### Adjusting pressure to reach a target lattice parameter a in WPI (P-6m2)

The aim is to find the pressure that brings the lattice parameter a of WPI (P-6m2) to 3.2892 Å, within a tolerance of 0.0050 Å. The calculations are carried out with PBE+D3(BJ) in GPAW 26.7.0. It should be recorded that runs were possible at 0, 2, 4 and 8 GPa and at no other settings.

A first calculation was made at 0 GPa. It gave 3.3403 Å. Since the value so far is too high and pressure usually shortens the lattice parameters, the search continued with 2 GPa. This run gave 3.3137 Å. A linear estimate from the last two results places the target near 3.8 GPa. The run at 4 GPa, the closest setting available, gave 3.2902 Å. This result falls within the accepted tolerance around the target of 3.2892 Å. No further setting was tested.